Using MACE with MACE-MPA-0, we vary the biaxial strain in the (0001) plane for Pt3Ru5 (P-6m2) until its strain normal to the plane comes to -1.450 %, within 0.200 %. The available runs cover -2, -1, +1 and +2 % and no other settings.

We start at +1 % and obtain -0.766 %. The value so far is too high. Since a crystal that is stretched in a plane usually gets thinner across it, the next run moves to +2 %. It gives -1.546 %. Two runs were needed. The final run at +2 % gives -1.546 %, which meets the target. Exactly -1.450 % would occur at about +1.88 %, interpolated between the runs.